### Identification of a crystal with a specified density among crystals of space group Pnnm that contain platinum

The aim is to identify, among 9 crystals of space group Pnnm that contain platinum, one with a density of 12.49 g/cm³ within 0.20 g/cm³. The candidates are calculated one after the other with PET-OMat-S in UPET 0.3.1.

For all candidates the mean atomic mass is known in advance. The values are given in the following table.

```
candidate	mean atomic mass (u)
CuPtGe2	101.0
CuPtSn2	124.0
Pt2B	133.7
PtSe2	117.7
PtO2	75.7
Pt2Si	139.4
PtGe2	113.4
Ag3Pt	129.7
PtAs2	115.0
```

Earlier results for crystals of space group Pnnm that contain platinum show that those with a higher mean atomic mass mostly have a higher density. This is used to guide the choice of candidates.

A value of 14.85 g/cm³ results for Pt2Si, the first candidate. The value is too high. The next candidate is therefore PtSe2, whose mean atomic mass is lower, at 117.7 u, and for which 9.18 g/cm³ is obtained. From a straight line through the two most recent results, a mean atomic mass of about 130.4 u is expected to meet the target. The next candidate is Ag3Pt, whose mean atomic mass of 129.7 u comes closest, and the result is 12.63 g/cm³. This crystal meets the target of 12.49 g/cm³ within the tolerance and is thus the one that was sought. The search required three runs.